Exercise: at which biaxial strain in the (0001) plane does the in-plane stress of Mn2HgIr4Ge (R-3m) reach −10.1 GPa, within 1.0 GPa? Calculations with PET-OMat-S in UPET 0.3.1 answer this. We may compute the crystal at -3, -1.5, +1.5 and +3 % and at no other setting.

At +3 %, the first run gives 9.4 GPa.

So far the result is too high, and more stretching needs more tensile stress. This points to −1.5 %, which gives −4.9 GPa.

A linear estimate gives about −3.1 %. The nearest setting that can be run is −3 %. It gives −9.7 GPa.

The result meets the target −10.1 GPa within the tolerance, so no further run is needed.